We search 10 crystals of space group P4/mmm for one with an elastic constant C33 of 236.8 GPa to within 10.0 GPa. Candidates are calculated one after another using SevenNet-l3i5+D3(BJ) in SevenNet 0.13.0. Earlier calculations provide the formation energy for every candidate. These values are collected below.

```
candidate  formation energy (eV/atom)
BaCaHf2O6                      −3.408
Sr2NbAlO6                      −2.989
La2ScAlO6                      −3.414
Ca2TiSiO6                      −3.052
TaAlPb2O6                      −2.268
CsN3                           −0.282
K2CdCl2F2                      −2.173
K2CdI2F2                       −1.989
NaSn2BiO6                      −1.530
RbHf2AlS6                      −1.342
```

The choice of the next candidate follows a tendency seen in earlier results for crystals of space group P4/mmm, where a higher formation energy mostly goes with a lower elastic constant C33.

We start with BaCaHf2O6, which gives 345.4 GPa. This is too high, so a crystal with a higher formation energy comes next: K2CdCl2F2, whose formation energy is −2.173 eV/atom. It gives 22.9 GPa. A linear estimate from the last two results places the target near a formation energy of −2.992 eV/atom. The closest remaining candidate is Sr2NbAlO6 (−2.989 eV/atom), which yields 231.3 GPa. This crystal is therefore the one that was sought, and the search ends after three runs.